Using WC in FLEUR, we calculated the net spin moment per atom for one candidate at a time in order to find which of 9 crystals of space group Pmmm that contain platinum reaches 1.2 μB within 0.1 μB. The geometries were taken from earlier relaxations performed with PBE. For reference, the previously calculated density of states near the Fermi level of each candidate is given in the table.

| candidate | DOS within 0.2 eV of the Fermi level (states/eV per atom) |
|---|---|
| Co2PdPt | 1.2 |
| Ni2PdPt | 1.5 |
| MnFePdPt | 1.1 |
| MnNi2Pt | 1.3 |
| CoCuAgPt | 1.3 |
| MnFeNiPt | 1.1 |
| FeCoNiPt | 0.7 |
| MnFeCoPt | 0.8 |
| Fe2PdPt | 0.7 |

In previous work on crystals of space group Pmmm that contain platinum, crystals with a higher density of states near the Fermi level were found for the most part to have a smaller net spin moment per atom. This observation informed the order in which candidates were examined.

The initial candidate was MnFePdPt, whose net spin moment per atom came out at 1.9 μB. Since the value was too high, Ni2PdPt was calculated next, its density of states near the Fermi level of 1.5 states/eV per atom being higher. The result was 0.5 μB. Since the value was too low, MnNi2Pt was calculated next, its density of states near the Fermi level of 1.3 states/eV per atom being lower. The result was 1.2 μB. This crystal thus satisfies the target of 1.2 μB and concludes the search.